### Which of the crystals of space group P-3m1 has the wanted minimum direct gap?

Which of 13 crystals of space group P-3m1 has a minimum direct gap of 4.800 eV, within 0.100 eV? To answer this, we calculate the minimum direct gap with HSE06 in VASP 6.6.1, one candidate at a time. The crystal structures were relaxed beforehand with r2SCAN, a different method from the one used for these values.

Each candidate's mean atomic mass is known in advance. The values are as follows.

```
candidate,mean atomic mass (u)
LaScAl2O6,33
Ba3TiSn2O9,56
SrZn2As2,74
MgZn2S3,42
ScInCu2O4,44
SrCa2N2,39
SrAg2S2,73
MgZn2O3,34
CaMg2Bi2,101
Cs2PtC2,97
InAu2BiO4,98
SrZn2N2,49
BaMg2As2,67
```

For crystals of space group P-3m1, a higher mean atomic mass has mostly gone together with a smaller minimum direct gap in earlier results. We use this to decide which candidate to try. We begin with Cs2PtC2. Its minimum direct gap comes out as 1.988 eV. That is too low, so the next candidate should have a lower mean atomic mass: MgZn2S3, at 42 u. It gives 2.277 eV. Below the target: a lower mean atomic mass is needed, and LaScAl2O6, at 33 u, gives 5.241 eV. Joining the last two results with a straight line points to a mean atomic mass near 34 u. The closest remaining candidate is MgZn2O3, at 34 u, which yields 3.701 eV. After four runs, it is worth taking stock. The rule behind the search, together with the values computed so far, places the wanted mean atomic mass between 33 u and 34 u. None of the candidates left to try has a value in that interval, so the search stops at this point. Of the crystals computed, LaScAl2O6 came closest, at 5.241 eV.